The target is a refractive index at 589 nm of 2.43, within 0.09, among 12 crystals that contain magnesium. Each candidate is calculated separately with PBEsol in GPAW. Earlier calculations give the band gap of each candidate:

| candidate | structure | band gap (eV) |
|---|---|---|
| MgSiO3 | R-3 | 6.04 |
| MgP4 | P2_1/c | 0.35 |
| CaMg2AsN | P4/mmm | 0.00 |
| MgCuAgSiSe4 | I-4 | 0.65 |
| CaMg2PN | P4/mmm | 0.27 |
| Mg2C3 | Pnnm | 1.57 |
| MgPbP2 | I-42d | 0.44 |
| Mg5ZnO6 | P-6m2 | 2.59 |
| Mg3ZnS4 | P-43m | 2.86 |
| Mg4ZnHgO6 | P-3m1 | 1.22 |
| MgAs2P2 | P2_1/c | 0.00 |
| Mg2InAgS4 | I-42m | 1.62 |

Earlier results for crystals that contain magnesium show that those with a larger band gap mostly have lower values of refractive index at 589 nm. This guides the choice. First comes MgP4, which gives 4.01. This is more than the target, which points toward a larger band gap. Mg3ZnS4, with 2.86 eV, gives 2.37. This crystal is the one looked for, found after two runs.